Calculations with PET-MAD-S 1.6+D3(BJ) in UPET 0.3.1 are used to find the strain along [1-100] under uniaxial stress at which the volume per atom of GaInSb2 (P3m1) comes to 31.593 Å³, allowing a deviation of 0.030 Å³. It should be understood that results can be obtained solely at -2, -1, 0, +1 and +2 %.

A first calculation at 0 % yields 31.439 Å³.
The next run uses +1 % and gives 31.598 Å³. This setting was chosen because the value so far was too low, and stretching a crystal usually gives it more volume.
The result is thus close enough to the target, and the search is complete after two runs.